### Worked exercise: screening films that contain selenium for a given ionisation energy

Using PBEsol in Quantum ESPRESSO, we calculated the ionisation energy of one candidate at a time, looking among 12 films that contain selenium for a value of 5.248 eV within 0.060 eV.

The table below lists the band gap of each candidate, taken from earlier calculations.

```
candidate	crystal structure	film	band gap (eV)
YHSe(11-20)	P-6m2	5.7 Å	1.2
TlCuSe2(110)	I-42d	6.2 Å	0.2
Pb3SeS2(110)	I4/mmm	11.9 Å	1.0
HgCdSe2(11-20)	P3m1	8.7 Å	1.1
Cd5SeS4(11-20)	R3m	8.3 Å	1.6
Pb4TeSe3(100)	C2/m	7.1 Å	0.2
MgCd3Se2S2(010)	Cm	10.5 Å	1.7
Zn2SeS(11-20)	P3m1	5.8 Å	2.5
ZnSe2(110)	Pa-3	6.6 Å	0.8
PdSeS(010)	P2_1/c	5.8 Å	0.5
Zn2HgTe2Se(11-20)	P3m1	8.6 Å	1.2
Pb3TeSe2(110)	I4/mmm	9.3 Å	0.5
```

For films that contain selenium, earlier results indicated that a larger band gap mostly went with a higher ionisation energy. We used this to choose among the candidates.

We began with Zn2SeS(11-20) and obtained 6.065 eV.

Since the last result was too high, a candidate with a smaller band gap was taken. For Cd5SeS4(11-20) (1.6 eV), 5.919 eV was obtained.

Being too high, the result led to the choice of ZnSe2(110), a crystal with a smaller band gap of 0.8 eV, which yielded 5.054 eV.

The linear estimate from the last two runs was a band gap of about 1.0 eV. Among the crystals left, Pb3SeS2(110), at 1.0 eV, was nearest, and its calculation gave 4.402 eV.

Contrary to the rule of thumb, the value for Pb3SeS2(110) lay further from the target, which showed that band gap alone did not decide the outcome. We continued. Since the value was below the target, the search moved to a larger band gap with Zn2HgTe2Se(11-20), at 1.2 eV, which gave 5.210 eV.

The result was within the tolerance of the target, which identified this crystal as the one sought.